This section determines the biaxial strain in the (100) plane that brings the net spin moment per atom of MnFe2Co (Cmmm) to 1.74 μB, to within 0.01 μB, using rVV10 as implemented in VASP. Before these calculations, the structures had been relaxed with PBEsol. Calculations are available only at the settings 0, +1.5, +3 and +4.5 %.

The initial run is made at +3 % and gives 1.77 μB. This is too high. A single run does not show which way the setting should move, so a second run is made at 0 %. It gives 1.70 μB. A straight line through the last two runs reaches the target at about +1.7 %. The nearest available setting is +1.5 %, which gives 1.74 μB. This meets the target of 1.74 μB within the tolerance, and the search concludes after three runs.

The complete sequence of runs is shown in the table that follows, from first to last.

```
strain (%)  net moment per atom (μB)
3                               1.77
0                               1.70
1.5                             1.74
```